Goal: among 12 crystals that contain hafnium, find one with a formation energy of -1.41 eV/atom (tolerance 0.04 eV/atom). Each candidate is calculated separately in VASP 6.6.1 at the PBE+D3(BJ) level. The table below gives the volume per atom of the candidates as found in earlier calculations.

| candidate | structure | volume per atom (Å³) |
|---|---|---|
| HfTi2SeS5 | P3m1 | 19.70 |
| Zr2HfSe6 | P-31m | 24.31 |
| HfSnS4 | P-3m1 | 22.03 |
| Zr2Hf2Se3S5 | Cm | 22.76 |
| HfVTe4 | P2/m | 26.16 |
| Hf2SnSe6 | P-3m1 | 24.76 |
| HfSn2S6 | C2/m | 22.41 |
| HfTiTe4 | P-3m1 | 26.76 |
| Hf2Sn2Te5S3 | Pm | 28.34 |
| ZrHf2SeS5 | Cm | 22.10 |
| Hf3TeSe2S3 | C2/m | 23.74 |
| HfO2 | CdI2 type | 13.93 |

For crystals that contain hafnium, earlier results link a larger volume per atom with a higher formation energy in most cases. Candidates are picked with this in mind.

Starting with HfSnS4, the formation energy comes out at -1.11 eV/atom. The result is above target. Next comes HfTi2SeS5, whose volume per atom is smaller at 19.70 Å³, and it gives -1.44 eV/atom. Match found. The search ends with this crystal.